For LaN (rock salt), we look for the share of La replaced by Y that gives a density of 6.6 g/cm³, accepting a deviation of 0.1 g/cm³. The runs are done with VASP at the MS-B86bl level. Each run must use one of the settings 0, 25, 50, 75 and 100 %. Other settings are not available.

Run 1 is made at 100 %. Result: 5.8 g/cm³. We started at the edge of the range of settings, and the value obtained there falls short of the target. This leaves only one side open. The second step therefore takes 50 %, and the calculation returns 6.3 g/cm³. The last two runs, joined by a straight line, point to roughly 20 %. At 25 %, the nearest setting available, the result is 6.6 g/cm³. That is close enough to the target, and no further run is needed.